# The pressure at which InAu (Cmmm) reaches a given lattice parameter c

The runs below search for the pressure that gives InAu (Cmmm) a lattice parameter c of 2.9477 Å, allowing 0.0050 Å either way. They were done with PBE in GPAW. Calculations exist at 0, 1.5, 3, 4.5 and 6 GPa. Settings in between were not run.

The first setting tried is 0 GPa, and the result is 3.1764 Å.

The current value is too high, and pressure usually shortens the lattice parameters. The search therefore moves to 1.5 GPa, which gives 2.9451 Å.

That lies close enough to the target of 2.9477 Å, so no further runs are needed.